Here's a search for the biaxial strain in the (100) plane at which CsClO3 (Pmn2_1) has a minimum direct gap of 7.01 eV (tolerance 0.01 eV). All runs are HSE06@PBE, done in GPAW 26.7.0. Before these calculations, the structures had been relaxed with PBE, which is another method. The calculations can only be done at 0, +1.5, +3 and +4.5 %. Any answer has to come from that set.

I started at 0 % and got 6.97 eV.

Since the first run used an extreme setting and its value was too low, the search can only move one way from there. The next run, with +3 %, gave 7.05 eV.

From the last two runs, a linear estimate gives about +1.5 %. The next run is at +1.5 %, the closest setting available, and it gives 7.01 eV.

That sits within the tolerance of the target, so no further runs are needed. Total: three runs.